Which of the crystals of two elements has the required longitudinal speed of sound

Which of 9 crystals of two elements has a longitudinal speed of sound of 16.05 km/s, within 0.20 km/s? We calculated the longitudinal speed of sound for one candidate at a time with vdW-DF-cx in SIESTA 5.4.2.

For each candidate, the mean nearest-neighbour distance from earlier calculations is as follows:

```
candidate,structure,mean nearest-neighbour distance (Å)
YIn3,Cu3Au type,3.2444
ScGa3,Cu3Au type,2.8890
AlN,wurtzite,1.9002
CuIr,WC type,2.6441
VRu,CsCl type,2.5838
HfN,rock salt,2.2598
GaN,wurtzite,1.9622
BN,wurtzite,1.5691
NbN,rock salt,2.2001
```

Among earlier results for crystals of two elements, those with a larger mean nearest-neighbour distance mostly have a lower longitudinal speed of sound, which guides the choice here.

We began with ScGa3, which gives 4.72 km/s. The result is below the target, so we moved to BN, whose mean nearest-neighbour distance is smaller at 1.5691 Å. It gives 16.08 km/s. This meets the target of 16.05 km/s, so it is the crystal in question.